The task is to find the strain along [100] under uniaxial stress at which CeHf3Si4 (Pm) has a uniaxial stress of 1.64 GPa, allowing a deviation of 0.20 GPa. To do so, we perform calculations with PBEsol in VASP 6.6.1. The calculations can be carried out only at the following settings: -1, -0.5, +0.5 and +1 %.

We begin at +1 % and obtain 2.15 GPa. The current value is too high. From physics we expect the following: more stretching needs more tensile stress. Following this, we continue with -0.5 % and obtain -1.10 GPa. The runs at -0.5 % and +1 % lie on either side of the target. We therefore choose +0.5 %, which lies between them, and obtain 1.09 GPa. No available setting gives a result within the tolerance. The neighbouring settings +0.5 % and +1 % give results on either side of the target of 1.64 GPa, yet both miss it. Of these, +1 % comes closest, with 2.15 GPa. Interpolating linearly between them, we would expect the target at about +0.76 %.